### The density of Zn2HgTe2Se (P3m1) as a function of pressure

I sought the pressure at which the density of Zn2HgTe2Se (P3m1) comes to 7.19 g/cm³ with a tolerance of 0.03 g/cm³, running PBEsol calculations in VASP 6.6.1 at several settings. The available data are limited to the settings 0, 2, 4 and 6 GPa.

At 4 GPa, the starting point, the result is 6.99 g/cm³.
It is known that pressure raises the density. With the current value too low, this points me towards 6 GPa, where the result is 7.19 g/cm³.
The result falls within the tolerance, and two runs were enough to reach it.